The aim is the biaxial strain in the (100) plane at which GeSnTe2 (P4/mmm) has a density of 6.04 g/cm³, to within 0.02 g/cm³. Calculations use PET-OMat-S in UPET 0.3.1. The choice is limited to -1, 0, +1 and +2 %, since calculations are possible at these settings and at no others.

At +1 %, the first calculation gives 6.09 g/cm³.

It is known that stretching a crystal usually lowers its density. Because the current value is too high, the next run used +2 % and obtained 6.01 g/cm³.

Between the adjacent settings +1 % and +2 % the result crosses 6.04 g/cm³, but neither lands within the tolerance, so no available setting fits. The nearest result is 6.01 g/cm³, from +2 %. A straight line through both results meets the target at roughly +1.6 %.